I searched 15 crystals of space group Fm-3m that contain fluorine for a minimum direct gap of 7.0 eV, with a tolerance of 0.2 eV, calculating one candidate at a time with PBEsol in GPAW 26.7.0.

From earlier calculations I already had the formation energy of each candidate:

```
candidate    formation energy (eV/atom)
K2SnF6                          -2.7208
Rb2NaAlF6                       -3.1746
Rb2NiF6                         -2.2224
Rb2KAsF6                        -2.5112
Na2ScInF6                       -2.7981
Rb2KAlF6                        -3.1657
GaInTl2F6                       -2.0487
KNa2IrF6                        -2.0417
NaAsF6                          -2.3643
Na6Te2ClO8F                     -1.6050
Rb2NaScF6                       -3.3210
KNa2AlF6                        -2.9741
K3GaF6                          -2.7847
ScInAg2F6                       -2.0922
Cs2PdF6                         -2.1377
```

Among crystals of space group Fm-3m that contain fluorine, a higher formation energy has mostly gone with a smaller minimum direct gap in earlier results. I relied on that when picking candidates. The first candidate is GaInTl2F6, and its minimum direct gap comes out as 2.0 eV. To bring the value up, Rb2KAlF6 is chosen for its lower formation energy (-3.1657 eV/atom). Result: 6.6 eV. Linearly, the last two results point to a formation energy of about -3.2628 eV/atom. The nearest remaining crystal is Rb2NaScF6 with -3.3210 eV/atom. It comes out at 7.1 eV. This is the one, and the search ends here.